## Crystals that contain tantalum screened by density

Calculations with PET-OMat-S in UPET 0.3.1 are used to find which of 15 crystals that contain tantalum has a density of 7.1 g/cm³. Candidates are taken one by one, and a deviation of up to 0.5 g/cm³ is accepted.

The candidates and their known mean atomic masses are as follows.

| candidate | mean atomic mass (u) |
|---|---|
| TaW2Ge6 (C222) | 109 |
| TaN (wurtzite) | 97 |
| Ta3Te5Se (Cm) | 140 |
| Li3TaO4 (Pmn2_1) | 33 |
| TiTa2Co9 (Cmmm) | 78 |
| ZrTaSi2 (Pmmm) | 82 |
| ScTaSn2O6 (P4/mmm) | 56 |
| Ta4Nb4PC7 (Imm2) | 76 |
| Na2Ta2P3Cl3 (Amm2) | 61 |
| HfTa2N3 (P2/m) | 97 |
| TaW6Mo (R-3m) | 172 |
| TaNb2Si6 (C222) | 59 |
| Ta2Nb2WSi5 (R-3m) | 87 |
| TiTaIr2 (P4/mmm) | 153 |
| Hf2TaNbSi4 (Pmmm) | 93 |

Previous results for crystals that contain tantalum suggest a link: a higher mean atomic mass mostly comes with a higher density. The choice of candidates follows this.

The search starts with TaW6Mo, which gives 17.5 g/cm³. The value lies above the target, so the next candidate needs a lower mean atomic mass. Ta4Nb4PC7, with 76 u, gives 10.2 g/cm³. A straight line through the last two results puts the target at a mean atomic mass of about 35 u. Of the remaining candidates, Li3TaO4 comes nearest, with 33 u, and gives 4.7 g/cm³. The last two results, on a straight line, point to a mean atomic mass of about 52 u. Among those left, ScTaSn2O6 is closest with 56 u. Its result is 6.8 g/cm³. This crystal is the one that was looked for, and the search ends after four runs.